## Search over biaxial strain in the (0001) plane for the static permittivity of MgZnO2 (P3m1)

Which biaxial strain in the (0001) plane brings the static permittivity of MgZnO2 (P3m1) to 8.59, within 0.08? PBE calculations in the unnamed plane-wave code are made at several settings to find out. The available settings are limited to -1.5, 0, +1.5 and +3 %.

The search starts at 0 %, which gives 8.06. Too low, but the direction is not yet known, so the next run is at -1.5 %. It gives 7.78.

By a straight line through the two latest values, the target lies at about +2.8 %. At +3 %, the nearest setting, the result is 8.82. A linear estimate points to roughly +2.0 %, so the next run is at the nearest setting, +1.5 %. It gives 8.40. The search ends without a match. The target of 8.59 lies between the results for +1.5 % and +3 %, which are adjacent settings. Neither is within the tolerance. The nearer one is +1.5 %, with 8.40, and linear interpolation puts the target at about +2.2 %.